Search among 10 crystals of space group P-42m for a lattice parameter a of 5.88 Å within 0.08 Å, calculating one candidate at a time with SevenNet-l3i5 in SevenNet 0.13.0. Each candidate with its known mean atomic mass:

| candidate | mean atomic mass (u) |
|---|---|
| YAl2GaN4 | 33.58 |
| ZrHf3O8 | 62.89 |
| Li2AuAsTe4 | 99.52 |
| ZrHf3S8 | 73.60 |
| Sc3In5N8 | 51.31 |
| Li2AuAsSe4 | 75.21 |
| AlGa2SbN4 | 43.03 |
| ZrHf2TiSe8 | 93.99 |
| AlGa2AsN4 | 37.17 |
| ZrHf3Se8 | 104.87 |

In earlier results for crystals of space group P-42m, the lattice parameter a is mostly larger when the mean atomic mass is higher. This is used to pick candidates.

ZrHf3O8 first: 5.10 Å.

The value lies below the target, and a candidate with a higher mean atomic mass is taken: ZrHf2TiSe8 (93.99 u), which gives 6.59 Å.

The last two results, joined by a straight line, reach the target at a mean atomic mass of approximately 79.17 u. The next candidate is therefore Li2AuAsSe4 (75.21 u), giving 5.88 Å.

This crystal lies within tolerance of the target, and the search is complete.